Suppose we need a crystal with an ionisation energy of 5.9 eV, within 0.1 eV, and we have 12 films with (11-20) faces that contain tellurium to choose from. The ionisation energy is calculated with PBE in Quantum ESPRESSO, one candidate at a time.

The band gap of each candidate is already known from earlier calculations, and the table below lists it.

```
candidate            crystal structure                     film  band gap (eV)
Ge2SnTe3(11-20)                      –  13 Å, Sn at the surface          0.203
BeCdHgTe3(11-20)                  P3m1                    4.5 Å          1.912
Zn4CdTeS4(11-20)                   R3m                    8.0 Å          1.701
CdGe2Te3(11-20)                      –  13 Å, Cd at the surface          0.455
Bi4Te3(11-20)                     R-3m                    8.9 Å          0.169
BeTe(11-20)                   wurtzite                    4.0 Å          2.885
Zn3Cd2Te3Se2(11-20)                R3m                    8.7 Å          1.472
Mg2Zn2HgTe5(11-20)                 R3m                    4.5 Å          2.130
Cd5Te4S(11-20)                     R3m                    4.6 Å          1.946
Zn4TeSe2S(11-20)                  P3m1                   10.2 Å          1.577
Zn3Cd2TeS4(11-20)                  R3m                    4.1 Å          2.488
Y2Te2O(11-20)                    P-6m2                    6.0 Å          0.719
```

To choose among the candidates, we rely on earlier results for films with (11-20) faces that contain tellurium. In those, a larger band gap has mostly been accompanied by a higher ionisation energy.

Our first choice is Cd5Te4S(11-20). Its ionisation energy turns out to be 5.5 eV.

This is too low, so we next try a crystal with a larger band gap: Zn3Cd2TeS4(11-20), whose band gap is 2.488 eV. It gives 6.0 eV.

This crystal therefore meets the target of 5.9 eV within the tolerance, and the search stops after two runs.